The task is to find the biaxial strain in the (0001) plane at which the volume per atom of GaSe (P-6m2) reaches 25.4 Å³, within 0.1 Å³. PET-OMat-S+D3(BJ) calculations in UPET provide the answer. The available runs cover 0, +1, +2 and +3 % and no settings in between.

Starting at 0 %, the result is 24.5 Å³. The current result is too low, and stretching a crystal usually gives it more volume. The search therefore tries +2 % next and obtains 25.2 Å³.

A linear estimate from the last two results points to roughly +2.6 %, so the next run goes to +3 %, the closest available setting, and returns 25.5 Å³. That result meets the tolerance, and the search ends after three runs.